### Selecting from crystals of space group Cm that contain phosphorus by formation energy

Among 8 crystals of space group Cm that contain phosphorus, we look for a formation energy of 0.104 eV/atom, within 0.020 eV/atom. The formation energy of each candidate is calculated in turn, with rev-vdW-DF2 in Quantum ESPRESSO 7.5.

To guide the search we use the mean atomic mass, already known for each candidate and listed below.

```
candidate   mean atomic mass (u)
B6PN5                         14
GaB5P2N4                      20
BiP5                          61
AlBPN                         21
AlGa3Sb2P2                    68
InB5P2N4                      24
AlB5P2N4                      17
AsP5                          38
```

We can use what is known about crystals of space group Cm that contain phosphorus. In earlier results, those with a higher mean atomic mass mostly had a higher formation energy, and we choose the next candidate accordingly.

Our first calculation is for AlBPN, with a result of −0.434 eV/atom.

Since we are below the target, we move to a higher mean atomic mass. The candidate is BiP5 (61 u), and it gives 0.095 eV/atom.

That is within the tolerance, so this crystal is the one we wanted.